This search goes through 10 crystals that contain sulfur to find one with a shear modulus of 124.87 GPa, within 0.80 GPa. Candidates are calculated one by one with MACE-MPA-0, using MACE. The following table gives the volume per atom of the candidates, taken from earlier calculations.

| candidate | structure | volume per atom (Å³) |
|---|---|---|
| MgS | wurtzite | 23.2 |
| ZnHgS2 | P3m1 | 23.4 |
| AlGa3S6 | R3 | 18.5 |
| MoSO6 | P4/mmm | 11.9 |
| HfWS8 | P422 | 19.6 |
| Lu2Y2S5O | C2 | 22.5 |
| Na2SnBiAsS6 | P3 | 24.7 |
| MgZn4S3O2 | Imm2 | 16.9 |
| YCd4SbS2O2 | P4/mmm | 22.0 |
| GaTlCu2S4 | I-42m | 21.0 |

To decide which candidate to try, we use what is known about crystals that contain sulfur. Earlier results show that those with a larger volume per atom mostly have a lower shear modulus. We start with MgZn4S3O2, which gives 32.81 GPa. To raise the result, we choose a smaller volume per atom. The candidate MoSO6 (11.9 Å³) gives 124.34 GPa. The value is within the tolerance. This crystal is therefore the one sought, and the search ends after two runs.